At which biaxial strain in the (001) plane does the density of InAg2Sn (P4/mmm) reach 8.753 g/cm³, within 0.010 g/cm³? Calculations with PET-MAD-S 1.6 in UPET 0.3.1 answer this. Calculations are available only at the following settings: 0, +1, +2 and +3 %.

At 0 %, the result is 8.923 g/cm³. The value so far is too high. Since stretching a crystal usually lowers its density, the next run moves to +1 %, which gives 8.829 g/cm³. The last two runs, joined by a straight line, point to about +1.8 %. The run at +2 %, the nearest setting, gives 8.751 g/cm³. The result is close enough to the target of 8.753 g/cm³, and the search stops here.